**Searching over the strain along [0001] under uniaxial stress for a wanted density in TiMoTe3S (P3m1)**

We look for the strain along [0001] under uniaxial stress that brings the density of TiMoTe3S (P3m1) to 6.39 g/cm³ (tolerance 0.01 g/cm³), calculating with rev-vdW-DF2 in Quantum ESPRESSO. Keep in mind that runs are restricted to -2.25, -1.5, -0.75 and 0 %.

We start at 0 % and get 6.31 g/cm³.

We are too low at the moment. Since stretching a crystal usually lowers its density, -0.75 % is the sensible next step. It comes out at 6.35 g/cm³.

The last two runs, joined by a straight line, point to about -1.50 %. So the next run is at -1.5 %, the nearest setting available, and it gives 6.39 g/cm³.

Good enough. The search is finished.